Finding the strain along [11-20] under uniaxial stress that gives K4CdP2 (R-3m) a set transverse strain

The task was to find the strain along [11-20] under uniaxial stress that brought the transverse strain of K4CdP2 (R-3m) to 0.53 %, within 0.05 %. Calculations were done with SevenNet-l3i5 in SevenNet. Runs were possible only at -1.6, -0.8, +0.8 and +1.6 %.

A first run at +0.8 % gave -0.24 %.

The value was too low. Since a crystal that is stretched in one direction usually shrinks across it, the next run used -1.6 %, which gave 0.53 %.

This met the target of 0.53 % within the tolerance after two runs in total.